Among 11 crystals of space group Cm that contain phosphorus, the search looks for one with an effective electron mass of 0.33 mₑ, within 0.01 mₑ. Each candidate is calculated separately with PBEsol in the unnamed plane-wave code. The table below collects the minimum direct gap of all candidates, as obtained in earlier calculations.

\begin{tabular}{lr}
\hline
candidate & minimum direct gap (eV) \\
\hline
Al5BP6 & 1.393 \\
GaIn3P4 & 0.650 \\
AlGa3As2P2 & 1.169 \\
In5BP6 & 0.573 \\
AlGaIn4P6 & 0.963 \\
Ga3SbAsP & 0.344 \\
SnPI & 0.511 \\
AlGa4InAs2P4 & 1.188 \\
Ga6As5P & 0.616 \\
AlIn5As2P4 & 0.601 \\
Ga5InP6 & 1.347 \\
\hline
\end{tabular}

The choice of candidate follows a trend from earlier results for crystals of space group Cm that contain phosphorus: where the minimum direct gap is larger, the effective electron mass is mostly larger as well.

The first candidate is AlGa4InAs2P4, with an effective electron mass of 0.09 mₑ. The result lies below the target. Next is Al5BP6, whose minimum direct gap of 1.393 eV is larger, and the calculation gives 0.33 mₑ. With this value inside the tolerance, the crystal is the one sought, and the workflow finishes after two runs.